## Tuning the lattice parameter a of LiI (rock salt) by pressure

It is to be determined at which pressure the lattice parameter a of LiI (rock salt) reaches 5.82 Å, within 0.01 Å. This is answered by calculations with r2SCAN in VASP 6.6.1. The available settings are limited to 0, 1, 2, 3 and 4 GPa, and no runs are possible at other values.

The initial setting is 0 GPa, for which the calculation gives 5.99 Å. Because pressure usually shortens the lattice parameters and the current value is too high, 2 GPa is chosen for the next run. It yields 5.85 Å.

To continue the change that moved the value toward the target, the next run is placed at 4 GPa. The result is 5.73 Å. With the target between the values found at 2 GPa and 4 GPa, the search continues at 3 GPa, where the result is 5.78 Å. The target of 5.82 Å is bracketed by the results for 2 GPa and 3 GPa, two adjacent settings, and no further setting can be tried. Since neither result is within the tolerance, the search is ended without a match. The closest result, 5.85 Å, belongs to 2 GPa. Interpolating linearly gives about 2.4 GPa for the target.